For CaCl2 (fluorite), the biaxial strain in the (001) plane yielding a minimum optical phonon frequency of 151.8 cm⁻¹ to within 1.0 cm⁻¹ is sought. PBEsol calculations with VASP are used for this purpose. Runs could be performed at 0, +1, +2 and +3 % only.

An initial run at 0 % yields 159.7 cm⁻¹.

The value from the first run at an extreme setting was found to be too high, which left settings on one side only. +1 % was taken next and gave 152.1 cm⁻¹. With this value, the target of 151.8 cm⁻¹ is reached within the tolerance after two runs, and the search was stopped.